### The density of states near the Fermi level of crystals of space group P4/mmm that contain tungsten: a search for a set value

Which of 15 crystals of space group P4/mmm that contain tungsten has a density of states near the Fermi level of 0.756 states/eV per atom, within 0.020 states/eV per atom? We calculate the density of states near the Fermi level for one candidate at a time, with PBE in FLEUR. Before these calculations, all structures had been relaxed with PBEsol. The mean atomic mass is already known for every candidate. The table lists it.

| candidate | mean atomic mass (u) |
|---|---|
| TaWSi4 | 80 |
| NbWSi4 | 65 |
| TaNbW2 | 160 |
| WMo3 | 118 |
| TiIr2W | 154 |
| Ta3W | 182 |
| TaWGe4 | 109 |
| Ti2Ru3W | 97 |
| AlCo2W | 82 |
| TaVW2 | 150 |
| Al5NiW2 | 70 |
| CoWSi4 | 59 |
| Al5CoW2 | 70 |
| WMoN2 | 77 |
| Al2CoW | 74 |

For crystals of space group P4/mmm that contain tungsten, earlier results link mean atomic mass and density of states near the Fermi level. Where the mean atomic mass is higher, the density of states near the Fermi level is mostly higher too. This helps us pick candidates. Our first choice is WMo3. The calculated density of states near the Fermi level is 0.542 states/eV per atom. The result is too low. A crystal with a higher mean atomic mass should help. We choose TiIr2W, at 154 u, and get 0.843 states/eV per atom. The straight line through the last two results reaches the target at a mean atomic mass of about 144 u, and TaVW2 (150 u) is closest among those left. It gives 0.750 states/eV per atom. With this crystal the search is complete.